### Matching a target longitudinal speed of sound among crystals of space group Cm

The task is to find, among 15 crystals of space group Cm, one with a longitudinal speed of sound of 8.67 km/s ± 0.20 km/s. Candidates are calculated one by one with PET-OMAD-S in UPET. Earlier calculations provide the mean nearest-neighbour distance of every candidate. The table shows them.

| candidate | mean nearest-neighbour distance (Å) |
|---|---|
| In2IBr | 3.093 |
| MgZrAl4N6 | 1.914 |
| Cd4TeSe2S | 2.601 |
| Si8Sn3C | 2.225 |
| Al2AsP | 2.391 |
| Mg4TeSe3 | 2.598 |
| NbWAsP3 | 2.433 |
| AlGa4As3P2 | 2.387 |
| Ga4SbAsP2 | 2.401 |
| HfTiCN | 2.167 |
| ZrSi2Ge3 | 2.441 |
| Si7GeC2 | 2.011 |
| Cu2SnS3 | 2.288 |
| Al5BP6 | 2.235 |
| Al3Ga2Sb4As | 2.579 |

In crystals of space group Cm, mean nearest-neighbour distance and longitudinal speed of sound mostly move in opposite directions, according to earlier results. So a larger mean nearest-neighbour distance points to a lower longitudinal speed of sound. This guides the choice. The first calculation, for HfTiCN, gives 6.96 km/s. The result is below the target, so a crystal with a smaller mean nearest-neighbour distance comes next. This is MgZrAl4N6, with 1.914 Å. Its result is 8.75 km/s. This crystal meets the target of 8.67 km/s. The search stops here.